At which pressure does the lattice parameter a of In2Ag2Au (Aea2) come to 7.358 Å, within 0.010 Å? We answer this with calculations using r2SCAN in VASP. Runs are possible only at 0, 2, 4 and 8 GPa, and the search therefore stays within this set.

We start at 0 GPa and obtain 7.485 Å.

So far the value is too high. We know that pressure usually shortens the lattice parameters. The next run therefore uses 2 GPa and returns 7.437 Å.

The last two runs define a line that meets the target at roughly 5.3 GPa. We take the nearest setting, 4 GPa, and get 7.399 Å.

From a linear estimate through the last two points, the target lies at about 6.2 GPa. At the nearest setting, 8 GPa, we find 7.334 Å.

No setting meets the tolerance. The results for 4 GPa and 8 GPa, which are neighbours, bracket the target of 7.358 Å. We report 8 GPa, with 7.334 Å, as the closest, and linear interpolation places the target near 6.5 GPa.